I sought the biaxial strain in the (001) plane at which the volume per atom of Nb4N3 (I4/mmm) reaches 11.55 Å³ within 0.02 Å³, using PET-OMAD-S calculations in UPET 0.3.1. Calculations can be carried out only at the following settings: -2.4, -1.6, -0.8 and 0 %.

The first run, at 0 %, gave 11.67 Å³. Given that stretching a crystal usually gives it more volume, and that the value so far was too high, the appropriate next setting was -0.8 %. At this setting I found 11.54 Å³. This is close enough to 11.55 Å³ to fall within the tolerance, so no further runs were needed. From the runs performed, I estimate that exactly 11.55 Å³ corresponds to about -0.738 %.